Out of 15 crystals of space group P3m1, which one has a minimum optical phonon frequency of 32.0 cm⁻¹ within 4.0 cm⁻¹? Candidates are calculated one at a time with PET-OMAD-S in UPET to answer this. The table below lists the bulk modulus for each candidate, taken from earlier calculations.

```
candidate   bulk modulus (GPa)
Si2Sn3Pb3                40.07
Zn2CdHgSe4               55.08
CdGeN2                  126.76
TaWMoN3                 336.22
ZrHf2C2N                234.55
ZrHf3Al2C2              124.58
NbVSi                   152.53
TaNb2WC2                226.12
AlGa2Sb3                 48.35
BeCd3TeSe3               52.16
Al3Ga2BAs6               73.58
Si5Ge                    84.03
Ga6SbAs2P3               65.81
Al2Ga4PN5               157.19
Ti3V3Al2C4              171.48
```

Among crystals of space group P3m1, earlier results indicate that a higher bulk modulus usually goes with a higher minimum optical phonon frequency. That trend is used to guide the search.

NbVSi was calculated first and gives a minimum optical phonon frequency of 192.3 cm⁻¹.

That is too high, so the next candidate should have a bulk modulus that is lower: Si2Sn3Pb3, with 40.07 GPa. It gives 15.8 cm⁻¹.

From a straight line through the last two points, the target should lie at a bulk modulus of around 50.39 GPa. BeCd3TeSe3, at 52.16 GPa, is the closest of those left and gives 28.1 cm⁻¹.

This is the one we were after, which ends the search after three runs.